### Searching films with (001) faces for a target minimum direct gap

Among 14 films with (001) faces, we look for a minimum direct gap of 2.794 eV, with a tolerance of 0.200 eV. The minimum direct gap is calculated with r2SCAN+D3(BJ)-ATM in the unnamed code, one crystal after another. The mean nearest-neighbour distance of each candidate is known from previous calculations and is given in the table.

\begin{tabular}{lrrr}
\hline
candidate & crystal structure & film & mean nearest-neighbour distance (Å) \\
\hline
Zr5Si5Se4O16(001) & – & 13 Å, Se at the surface & 1.8099 \\
CaSO4(001) & Cmcm & 10.5 Å & 1.6163 \\
Li2TiF6(001) & P4\_2/mnm & 18.1 Å & 1.8879 \\
YSc2N3(001) & Cmcm & 9.3 Å & 2.1979 \\
ZrSiO4(001) & – & 13 Å, O at the surface & 1.7282 \\
TaAlO4(001) & C2/m & 18.4 Å & 1.8593 \\
LaScO3(001) & Pnma & 8.5 Å & 2.1174 \\
LaBiO4(001) & C2/c & 6.2 Å & 2.1326 \\
NbGaO4(001) & P2/c & 12.4 Å & 1.8935 \\
SiGeN2O(001) & P2\_1 & 4.8 Å & 1.6953 \\
ScVO4(001) & I4\_1/a & 13.2 Å & 1.7881 \\
Zr5Si5S4O16(001) & – & 13 Å, S at the surface & 1.7907 \\
Mg4Zn3O7(001) & C2/m & 13.4 Å & 2.0409 \\
ScN(001) & rock salt & 15.8 Å & 2.2087 \\
\hline
\end{tabular}

The choice is guided by a trend seen in earlier results for films with (001) faces: a larger mean nearest-neighbour distance mostly means a smaller minimum direct gap.

First we calculate TaAlO4(001) and obtain 4.450 eV. Since the value is too high, we move to Mg4Zn3O7(001), which has a larger mean nearest-neighbour distance (2.0409 Å). The result is 2.911 eV. The search ends here, since this crystal is the one sought.